## Finding the strain along [100] under uniaxial stress that gives LiAuIr (Imma) a chosen density

We searched for the strain along [100] under uniaxial stress that gave LiAuIr (Imma) a density of 12.886 g/cm³, within 0.009 g/cm³. The calculations used PBEsol in VASP 6.6.1. We could run the calculations at -3.6, -2.4, -1.2 and 0 % and at no other settings.

The first run was at 0 %. It gave 12.763 g/cm³.
We had a value that was too low. The physics was clear: stretching a crystal usually lowers its density. So −2.4 % came next. Its result was 12.884 g/cm³.
This lay within the tolerance of the target, so we stopped.